**A crystal with a prescribed volume per atom from among crystals that contain tellurium**

Which of 12 crystals that contain tellurium reaches a volume per atom of 38.1 Å³, within 0.8 Å³? To answer this, I computed the volume per atom of one candidate at a time with r2SCAN in VASP.

The candidates and their known mean atomic masses are shown in the table below.

```
candidate           mean atomic mass (u)
HgPb5Te3S3 (P3m1)                    143
Ge3Te2Se (C2/m)                       92
Cu2TeSe (P-6m2)                       83
Pb4TeSeS2 (I-4m2)                    137
Mg2TeS (P4/mmm)                       52
K3NaTe2O8 (P-3m1)                     37
Sn2Sb2Te4Se (Cm)                     119
Ca2TeSe (R3m)                         72
Zn3Te2Se (C2/m)                       88
Mg2GaCuTe4 (I-42m)                    87
BiTe (zinc blende)                   168
Ga4TeSeS2 (Ama2)                      69
```

The choice of candidates was guided by earlier results for crystals that contain tellurium, in which a higher mean atomic mass was mostly accompanied by a larger volume per atom. The search opened with Zn3Te2Se, which yielded 22.1 Å³. This is too low, so I turned to a crystal with a higher mean atomic mass: BiTe, whose mean atomic mass is 168 u. It gave 46.3 Å³. Drawing a straight line through the two most recent points, I expect the target at a mean atomic mass of roughly 141 u. I therefore calculated HgPb5Te3S3, whose mean atomic mass of 143 u is the closest left, and obtained 38.2 Å³. With this result inside the tolerance, I identified this crystal as the one sought.